## In search of the right strain along [001] under uniaxial stress: the volume per atom of Cd5TeSe2S2 (I-4m2)

Using PBEsol in VASP 6.6.1, I looked for the strain along [001] under uniaxial stress at which the volume per atom of Cd5TeSe2S2 (I-4m2) equals 27.64 Å³ to within 0.01 Å³. Only the following settings could be computed: -4.5, -3, -1.5 and 0 %.

I started at 0 % and got 27.89 Å³. So far the value was too high. It is well established that stretching a crystal usually gives it more volume, so the next setting to try was -3 %, and it gave 27.73 Å³. By a straight line through the last two points, the target should lie around -4.7 %. At -4.5 %, the nearest setting, the result is 27.64 Å³. That is close enough to the target of 27.64 Å³, so the search ends after three runs.